We looked for the biaxial strain in the (001) plane at which the Fermi velocity of Mn2AlAu (Pmmm) comes to 3.955 ×10⁵ m/s, give or take 0.010 ×10⁵ m/s. All runs were done with r2SCAN in VASP 6.6.1. These calculations start from structures that were relaxed with PBEsol beforehand. Keep in mind that results exist only at -1.5, -0.75, 0, +0.75 and +1.5 %.

The first run, at +0.75 %, gives 3.910 ×10⁵ m/s. The target is higher than that, but one point isn't enough to know which way to go. A run at 0 % gives 3.853 ×10⁵ m/s.

From the last two runs, a linear estimate gives roughly +1.34 %. The next run is at +1.5 %, the nearest available, and gives 3.961 ×10⁵ m/s. That counts as a match for the target, and the search ends here after three runs.